Here is our question. At which pressure does the Young's modulus of GaAs (zinc blende) reach 119.0 GPa, within 0.6 GPa? We answer it with PBEsol calculations in Quantum ESPRESSO. Only the following settings can be chosen for a run: 0, 2, 4, 6 and 8 GPa.

At 2 GPa, the first calculation yields 111.3 GPa.

The value falls short of the target. To learn which way to go, we need another point. At 4 GPa we obtain 114.7 GPa.

A linear estimate from the last two runs points to about 6.5 GPa. We cannot use that exact value. The closest setting is 6 GPa, and it gives 117.3 GPa.

A straight line through the two latest points crosses the target at roughly 7.3 GPa. So we go to 8 GPa, the nearest setting. This gives 119.2 GPa.

We have hit the target within the tolerance. The search is over.